For CdF2 (single layer), the aim is a mean nearest-neighbour distance of 2.2777 Å within 0.0010 Å, reached by varying the strain along a shortest lattice vector under uniaxial stress. The runs use PBE in VASP. Runs can be carried out at 0, +0.8, +1.6 and +3.2 %, and at no other setting.

The first run, at +1.6 %, gives 2.2756 Å.
This value is too low, and a single run does not show which direction to take, so a second run is made at +3.2 %. It gives 2.2637 Å.
Because the previous step led away from the target, the setting is changed to +0.8 %, on the opposite side. The result is 2.2813 Å.
No available setting meets the target within the tolerance. The target of 2.2777 Å lies between the results for the neighbouring settings +0.8 % and +1.6 %, but neither result is close enough. The nearest is +1.6 %, with 2.2756 Å, and a linear interpolation between the two reaches the target at about +1.31 %.